Out of 9 crystals that contain oxygen, one with an effective electron mass of 0.79 mₑ is wanted, within 0.02 mₑ. The effective electron mass of each candidate is calculated separately, with PBEsol in the unnamed code.

From earlier calculations, the minimum direct gap is already known for each candidate. The values are as follows.

| candidate | minimum direct gap (eV) |
|---|---|
| KScSn2O6 (P4/mmm) | 2.304 |
| LiBiO3 (R-3c) | 0.823 |
| Zr3HfO8 (I-42m) | 4.127 |
| YInCdO4 (R3m) | 1.019 |
| BaSrZr2O6 (Imm2) | 3.595 |
| Sr4SnPbO8 (C2/m) | 2.190 |
| SnSiO4 (C222_1) | 3.022 |
| LaNbO4 (Pmc2_1) | 2.945 |
| HfO2 (P4_2/mnm) | 3.893 |

In earlier results for crystals that contain oxygen, the minimum direct gap and the effective electron mass mostly rise together, so that a larger minimum direct gap tends to mean a larger effective electron mass. The candidates are picked with this in mind.

Starting with SnSiO4, the calculated effective electron mass is 0.55 mₑ. The result is below the target. We therefore move to a crystal with a larger minimum direct gap, namely BaSrZr2O6 (3.595 eV), which gives 0.66 mₑ. Since the value is too low, the next choice is HfO2, with a larger minimum direct gap of 3.893 eV. The result is 0.72 mₑ. This is too low, so the next candidate has a larger minimum direct gap: Zr3HfO8, whose minimum direct gap is 4.127 eV. It gives 0.78 mₑ. This crystal meets the requirement, and the search ends here.